We search for the biaxial strain in the (001) plane that brings the band gap of AlIn2BN4 (I-4) to 1.569 eV, with a tolerance of 0.010 eV. Each run uses PBEsol in the unnamed plane-wave code. Only the settings -2, -1, 0, +1 and +2 % are available for runs.

A first run at 0 % returns 1.435 eV. Since the value is too low and the direction is unknown, we try +1 %. This gives 1.373 eV.

A straight line through the last two points hits the target at about -2.2 %. At -2 %, the closest available, we obtain 1.569 eV. The value is close enough to the target, so the search ends after three runs.